Which of 12 crystals that contain arsenic has a minimum optical phonon frequency of 45 cm⁻¹, within 3 cm⁻¹? Candidates are calculated one after another with PBE, run in VASP. Values of volume per atom from earlier calculations are given for each candidate in the table below.

| candidate | volume per atom (Å³) |
|---|---|
| HfTl2As2S6 (P-3) | 26.696 |
| Ga3B2SbAs4 (R3m) | 20.814 |
| Al3Sb2As (P3m1) | 27.970 |
| In2AsN (P-4m2) | 22.107 |
| CoAuAs2S2 (P2_1) | 17.273 |
| AlIn4As5 (R3m) | 28.340 |
| Al2GaAsN2 (Imm2) | 14.093 |
| Ru2AsP (Pmc2_1) | 14.727 |
| In4SbAsP2 (Amm2) | 29.620 |
| Al5SbAs3P (R3m) | 24.230 |
| KIn2AsC (P4mm) | 27.186 |
| WSiAs (P4/nmm) | 15.700 |

The choice was guided by earlier results for crystals that contain arsenic: where the volume per atom is larger, the minimum optical phonon frequency is mostly lower.

1. In2AsN is calculated first. Its minimum optical phonon frequency comes out as 68 cm⁻¹.
2. The value lies above the target. A larger volume per atom is therefore sought, and HfTl2As2S6, at 26.696 Å³, gives 31 cm⁻¹.
3. The last two results, joined by a straight line, point to a volume per atom of about 24.960 Å³. Nearest among those left is Al5SbAs3P (24.230 Å³), which gives 45 cm⁻¹.

With this, a crystal matching the target of 45 cm⁻¹ is identified. The search ends here.